Among 8 films that contain zinc, I searched for an ionisation energy of 4.946 eV within 0.030 eV, running PBEsol in GPAW 26.7.0 for one candidate at a time.

The table lists the band gap for each candidate, from previous calculations.

```
candidate          crystal structure   film  band gap (eV)
Zn2AsI(11-20)                   P3m1  6.2 Å          1.780
ZnBe2CdTe3Se(010)                 Cm  4.1 Å          2.636
Mg3ZnO4(110)                  P4/mmm  4.2 Å          2.344
MgZnPI(11-20)                   P3m1  8.5 Å          1.577
ZnS(10-10)                    P6_3mc  4.4 Å          0.753
Zn2TeS(11-20)                   P3m1  6.1 Å          2.100
Zn3BeSeS3(11-20)                P3m1  5.6 Å          2.621
Mg2Zn3Te5(100)                  Imm2  4.4 Å          2.568
```

Previous results for films that contain zinc say that a larger band gap mostly means a higher ionisation energy, at least within this group. The search relies on that. First candidate: ZnBe2CdTe3Se(010), with an ionisation energy of 5.631 eV. The result is too high. MgZnPI(11-20), whose band gap is 1.577 eV and so smaller, gives 5.585 eV. Since the value is too high, a smaller band gap is needed. ZnS(10-10), with 0.753 eV, gives 4.933 eV. This crystal meets the target within the tolerance. Total: three runs.